The runs below search 11 crystals of space group P6/mmm for one whose basal-plane thermal expansion coefficient at 300 K is 4.02 ×10⁻⁶/K, allowing 0.80 ×10⁻⁶/K either way. Each run covers one candidate and uses PET-OMAD-S in UPET 0.3.1. The following table collects the Debye temperature of the candidates, as found in earlier calculations.

```
candidate  elastic Debye temperature (K)
InNi                               303.6
Ti                                 426.7
CaZn5                              332.9
VB2                               1111.3
YB2                                745.6
YZn5                               347.4
AlB2                               932.6
CaPt5                              295.7
SrGa2                              261.9
SrZn5                              291.8
MgB2                              1045.1
```

Within crystals of space group P6/mmm, previous results show an opposite trend between the two properties: as the Debye temperature increases, the basal-plane thermal expansion coefficient at 300 K mostly decreases. The next candidate is chosen with this in mind.

For the first candidate, SrZn5, the calculation gives 26.24 ×10⁻⁶/K. The last result is too high, so a crystal with a higher Debye temperature is next: VB2, whose Debye temperature is 1111.3 K. It gives 3.83 ×10⁻⁶/K. This is the crystal that was looked for, found after two runs.